**Setting the band gap of Ga2O3 (C2/m) by pressure**

Which pressure gives Ga2O3 (C2/m) a band gap of 2.224 eV? A deviation of up to 0.030 eV is accepted. The band gap is calculated with PBEsol in SIESTA. Runs are possible only at 0, 1.5, 3 and 6 GPa.

The first setting tried is 0 GPa. It yields 2.008 eV. The result is too low, and the first run sat at the edge of the range. So only one direction is left. Running 3 GPa gives 2.154 eV. The value moved toward the target but did not reach it. A run further on, at 6 GPa, gives 2.290 eV. No setting meets the target of 2.224 eV. The neighbouring settings 3 GPa and 6 GPa bracket it, but neither result is within the tolerance. The closer one is 6 GPa, with 2.290 eV. A straight line between the two results reaches 2.224 eV at about 4.5 GPa.

The runs, in the order they were carried out, are collected here.

\begin{tabular}{lr}
\hline
pressure (GPa) & band gap (eV) \\
\hline
0 & 2.008 \\
3 & 2.154 \\
6 & 2.290 \\
\hline
\end{tabular}